Finding the share of La replaced by Y that gives LaN (rock salt) a chosen lattice parameter a

At what share of La replaced by Y does the lattice parameter a of LaN (rock salt) come to 5.30 Å, give or take 0.02 Å? This search answers the question with PBE calculations run in VASP. Runs are available at 0, 25, 50, 75 and 100 % and at no other settings.

A first calculation at 75 % returns 5.02 Å.

Since the result is below the target and one run gives no direction, we add a run at 25 %, which yields 5.22 Å.

A straight line through the last two runs reaches the target at about 5 %. The nearest available setting is 0 %, which gives 5.31 Å.

That is within the tolerance, and the search stops here, after three runs in total.